To pin down the strain along [100] under uniaxial stress at which Li4ZrS3O (Cmc2_1) had a band gap of 2.579 eV, within 0.005 eV, a series of PBE runs was made in CP2K 2026.2. Only a fixed set of settings was available for the simulations: -1.6, -0.8, 0, +0.8 and +1.6 %.

The initial run was made at 0 % and gave 2.632 eV.

The value was above the target, but one run gave no direction, so the next was made at +1.6 %, giving 2.576 eV. That was close enough to 2.579 eV, and the search ended after two runs.